Density of YNi2B2C (I4/mmm) as a function of biaxial strain in the (110) plane

At which biaxial strain in the (110) plane does YNi2B2C (I4/mmm) reach a density of 6.02 g/cm³, within 0.02 g/cm³? This is determined by calculations with PBEsol in GPAW. The permitted settings are -1.5, 0, +1.5 and +3 %. No other values can be requested.

The first run, at 0 %, gives 6.29 g/cm³. Value so far: too high. Physically, stretching a crystal usually lowers its density. The search therefore moves to +1.5 %, with the result 6.16 g/cm³. A straight line through the last two runs reaches the target at about +3.1 %. The nearest available setting is +3 %, which gives 6.02 g/cm³. This value meets the target within the tolerance, and the search is finished after three runs.